The task is to find the strain along [001] under uniaxial stress at which AgNbO3 (Cmcm) has a transverse strain of −0.13 %, within 0.03 %, using PBEsol calculations in VASP 6.6.1. Runs are possible at -1, -0.5, +0.5 and +1 %, and at no other settings.

The first run, at +1 %, gives −0.24 %.

The result so far is too low, and physics points the way: a crystal that is stretched in one direction usually shrinks across it. Moving accordingly to −0.5 % gives 0.13 %.

Drawing a straight line through the last two results points to roughly +0.55 %. The closest setting on offer, +0.5 %, yields −0.12 %.

This lands close enough to the target of −0.13 %, and the search stops there.